Which of 14 crystals that contain selenium has a density of 6.77 g/cm³, within 0.10 g/cm³? Candidates are calculated one at a time with HSE06 in VASP 6.6.1.

Candidates and their known mean atomic mass:

| candidate | structure | mean atomic mass (u) |
|---|---|---|
| AlGa3Te2Se2S2 | P1 | 71 |
| Cd5HgSe6 | P31m | 103 |
| Ge2Bi2Se5 | Cm | 106 |
| SnSe2 | I-42d | 92 |
| InCd2AuSe4 | I-42m | 107 |
| TlCu2BSe4 | I-4 | 82 |
| Ca3SnSe4 | Pm-3m | 69 |
| GaInCu2Se4 | I-4 | 78 |
| SnSe | rock salt | 99 |
| CdCu2SnSe4 | I-4 | 84 |
| Hf3TiSe8 | P1 | 101 |
| Mg2Zn2SeS3 | R3m | 44 |
| Sn2PbSe3 | P-3m1 | 114 |
| Cu2SiSeS2 | Imm2 | 50 |

Among crystals that contain selenium, a higher mean atomic mass has mostly gone with a higher density in earlier results, so the choice is made with that in mind.

Starting with Cu2SiSeS2, the result is 4.38 g/cm³. With the value too low, SnSe2 comes next for its higher mean atomic mass of 92 u, and it gives 4.57 g/cm³. Since this falls short, a candidate with a higher mean atomic mass is chosen: InCd2AuSe4 (107 u), which returns 6.25 g/cm³. A linear estimate from the last two results places the target near a mean atomic mass of 112 u. The closest remaining candidate is Sn2PbSe3 (114 u), which gives 6.76 g/cm³. That matches the target within tolerance, and the search ends with this crystal.